### Screening crystals that contain magnesium for a target band gap

Among 13 crystals that contain magnesium, one with a band gap of 6.0 eV ± 0.2 eV is sought. Each candidate is calculated in turn, using mBJ in VASP 6.6.1. Before these calculations, all structures had been relaxed with r2SCAN.

Candidates and their known mean atomic mass:

```
candidate,structure,mean atomic mass (u)
Mg2SeS,Ima2,40
MgZnW2N4,Imm2,64
MgZnCd2O4,Pm,47
MgCdO2,Cm,42
Mg3Si2Ge2SnN8,P1,32
MgZnHg6Se2S6,Cm,103
LaMgScO4,I4mm,39
MgSiO3,R-3c,20
MgSc4ZnSe8,F-43m,64
Mg2Zn2CdO5,R3m,37
MgZn2CdO4,P1,41
MgHfIn2O6,P-3m1,53
MgSiO3,P2_1/c,20
```

Guide for the choice: in earlier results on crystals that contain magnesium, those with a higher mean atomic mass mostly had a smaller band gap.

Candidate 1, MgZn2CdO4: band gap 2.7 eV. Below target. MgSiO3 (R-3c), whose mean atomic mass is lower at 20 u, gives 6.1 eV. This crystal is the one sought. Search complete.